Finding the share of Zr replaced by Ta that sets the longitudinal speed of sound of ZrC (rock salt)

For ZrC (rock salt), the share of Zr replaced by Ta is changed until the longitudinal speed of sound is 7.07 km/s, within 0.06 km/s. All runs are done with PBEsol in VASP. Only the values 0, 25, 50 and 75 % can be sampled in the calculations.

We start at 0 %. The result is 8.31 km/s. Run one used the outermost setting, and the value came out too high. The remaining settings are all on one side. The search moved to 25 %. This run gave 7.78 km/s. A straight line through the last two runs reaches the target at about 58 %. The nearest available setting is 50 %, which gives 7.35 km/s. From a straight line through the last two points, the target lies at about 66 %. The run at 75 % gives 7.04 km/s. The result is within the tolerance, so the search stops. In total we made four runs.